### Target density: a search over crystals of two elements

Calculations with HSE12s in the unnamed code are run on 13 crystals of two elements, one after the other, until one has a density of 14.708 g/cm³ within 0.200 g/cm³.

The mean atomic mass of each candidate is already known. It is listed below.

| candidate | structure | mean atomic mass (u) |
|---|---|---|
| Mo2C | P-31m | 67.97 |
| NbCr2 | cubic Laves | 65.63 |
| SnO2 | rutile | 50.24 |
| TiAl3 | Cu3Au type | 32.20 |
| Ti2Ni | I4/mcm | 51.48 |
| TiCu | P4/nmm | 55.71 |
| CoW | CsCl type | 121.39 |
| NbN | rock salt | 53.46 |
| GeO2 | rutile | 34.88 |
| In2Co | Fddd | 96.19 |
| HgS | rock salt | 116.33 |
| RuSe2 | rutile | 86.34 |
| GeS2 | rutile | 45.58 |

For crystals of two elements, a higher mean atomic mass mostly goes with a higher density. The choice of candidate follows this. The first candidate is Mo2C. Its density comes out at 9.332 g/cm³. The result falls short of the target. We move to CoW, with a higher mean atomic mass of 121.39 u, and get 14.751 g/cm³. This is the crystal sought. The search ends after two runs.